**Adjusting the pressure to set the lattice parameter c of BaCaHf2O6 (P4/mmm)**

We sought the pressure at which BaCaHf2O6 (P4/mmm) had a lattice parameter c of 4.128 Å, within 0.003 Å, and answered the question with PBE in SIESTA 5.4.2. Calculations could be performed at 0, 3, 6 and 9 GPa, and at these settings alone.

The value obtained in the first run, at 0 GPa, was 4.153 Å. The value obtained so far was too high. Since pressure usually shortens the lattice parameters, the next run used 6 GPa, which gave 4.106 Å. The last two runs, joined by a straight line, pointed to about 3.2 GPa. The next run was therefore made at 3 GPa, the nearest setting available, and gave 4.129 Å. This met the target: at 3 GPa, the value was 4.129 Å, after three runs in all.